Here the target is a minimum direct gap of 1.933 eV, within 0.070 eV. There are 13 crystals that contain copper to choose from. We work through them one at a time with HSE06 in VASP 6.6.1. The geometries come from an earlier relaxation with PBE+D3(BJ). The known values of mean atomic mass for the candidates are as follows.

```
candidate            mean atomic mass (u)
GaCuBr4 (P2/m)                         75
AlCuBr4 (Cmmm)                         68
Cu2WSe2S2 (Cmm2)                       76
Cu2WS4 (I-42m)                         63
CuBiSbCl (P3m1)                       107
Cu2BiSbS4 (P2_1/m)                     73
Cu2BiSbTe4 (P2_1/m)                   121
CuI (P3m1)                             95
GaCuCl4 (P2/m)                         46
LiHf2CuSe5 (Cmcm)                      91
InCuTe2 (P-4m2)                       108
CuI (zinc blende)                      95
AlCuBr2Cl2 (Cm)                        54
```

For crystals that contain copper, earlier results link mean atomic mass and minimum direct gap. Where the mean atomic mass is higher, the minimum direct gap is mostly smaller. That steers the search.

The first candidate is InCuTe2. Its minimum direct gap comes out at 0.617 eV. That is too low. So we pick a crystal with a lower mean atomic mass: AlCuBr4, whose mean atomic mass is 68 u. It gives 1.918 eV. This crystal meets the target of 1.933 eV. The search is complete.